## Finding the biaxial strain in the (010) plane that gives SiGe2SnO8 (Immm) the wanted mean nearest-neighbour distance

We want to find the biaxial strain in the (010) plane at which SiGe2SnO8 (Immm) has a mean nearest-neighbour distance of 1.862 Å, within 0.001 Å. The runs are done with rigid-ion Morse in LAMMPS 22 Jul 2025. Keep in mind that calculations are available only at -2.4, -1.6, -0.8 and 0 %, so the answer has to be one of these settings.

Starting at 0 %, we find 1.870 Å.

So far the result is too high. Recall that stretching a crystal usually moves its atoms apart. Following that, we try -0.8 % next and obtain 1.862 Å. The result lies within the tolerance, and we are done.